### Finding the biaxial strain in the (0001) plane at which ZrHfTiN3 (P3m1) reaches a target strain normal to the plane

Calculations with r2SCAN in VASP are used to locate the biaxial strain in the (0001) plane at which ZrHfTiN3 (P3m1) has a strain normal to the plane of -0.940 %, within 0.200 %. Calculations are available only at -2.4, -1.2, +1.2 and +2.4 %.

At -1.2 %, the starting point, the value is 1.010 %.

So far the value is too high. It is known that a crystal that is stretched in a plane usually gets thinner across it. The next run accordingly used +1.2 % and obtained -0.939 %.

This meets the target -0.940 % within the tolerance, and no further run is needed.